## Band gap across crystals of space group Pmm2 that contain arsenic

Which of 13 crystals of space group Pmm2 that contain arsenic gives a band gap of 1.30 eV? We accept results within 0.06 eV. Calculations use LAK in VASP, one candidate at a time. Before these calculations, all structures had been relaxed with r2SCAN. For all candidates, the mean atomic mass is known in advance:

| candidate | mean atomic mass (u) |
|---|---|
| Al2SbAs | 62.66 |
| Al5GaAs6 | 54.51 |
| TaNbAs2 | 105.92 |
| Al5GaSb5As | 74.03 |
| CoPdSbAs | 90.51 |
| AlIn5As4N2 | 77.40 |
| Ga4BiAs3 | 89.08 |
| Ga4SbAs3 | 78.18 |
| Ga2SbAs | 84.03 |
| AlIn5Sb2As4 | 95.36 |
| InBSbAs | 80.58 |
| In4SbAsP2 | 89.74 |
| LaYRh2As2 | 97.25 |

Earlier results for crystals of space group Pmm2 that contain arsenic show a trend. Those with a higher mean atomic mass mostly have a smaller band gap. We use this to guide the choice.

The first candidate is AlIn5As4N2. Its band gap comes out as 0.00 eV. Since the value is too low, we look for a lower mean atomic mass. Al5GaAs6 has 54.51 u. It gives 2.11 eV. From a linear estimate, the target sits at a mean atomic mass of about 63.30 u. Al2SbAs (62.66 u) is the closest candidate left. We get 1.56 eV. This is too high. So we pick a crystal with a higher mean atomic mass: Al5GaSb5As, at 74.03 u. It gives 1.28 eV. This crystal matches the target within the tolerance. The search is done.